Among 12 crystals of space group Cm, one with a formation energy of −0.458 eV/atom, within 0.100 eV/atom, is sought. The formation energy is calculated for one candidate after another with MACE-MPA-0+D3(BJ) in MACE 0.3.16. Values of the mean atomic mass are known for all candidates and are summarised below.

```
candidate    mean atomic mass (u)
Rb2KNaS6                       43
ZrHfTi2O8                      41
Hg7Te5S2                      150
HfTi3O8                        38
AlGaInSb3                      96
Mg2Zn3CdO6                     38
Ga3InTe2SeS                    86
LaY2AlO6                       44
Al2SbP                         52
GeSnSb4Te8                    121
Sn4Se3S5                       73
SiGe5P6                        48
```

It is known from earlier results for crystals of space group Cm that the formation energy is mostly higher when the mean atomic mass is higher. The search is directed accordingly.

The search starts with Hg7Te5S2, giving −0.111 eV/atom. Too high a value is obtained, so the search moves to a lower mean atomic mass. For AlGaInSb3, with 96 u, the result is −0.074 eV/atom. The result for AlGaInSb3 moved away from the target, against the rule of thumb, so the mean atomic mass is not all that counts. The search is continued. Since the target has been exceeded, Ga3InTe2SeS is chosen for its lower mean atomic mass of 86 u, and it gives −0.421 eV/atom. This crystal matches the target of −0.458 eV/atom, and the search is stopped.